**The biaxial strain in the (010) plane at which Na2CaSnO4 (C2/m) reaches a desired volume per atom**

At which biaxial strain in the (010) plane does the volume per atom of Na2CaSnO4 (C2/m) reach 12.563 Å³, within 0.030 Å³? Calculations with LDA in CP2K 2026.2 answer this. We can compute the crystal only at -1.6, -0.8, 0, +0.8 and +1.6 %.

The search opens at 0 % with a result of 12.238 Å³. So far the result is too low, and physics points the way: stretching a crystal usually gives it more volume. The search therefore tries +1.6 % and obtains 12.560 Å³. That is within the tolerance, so the search stops here.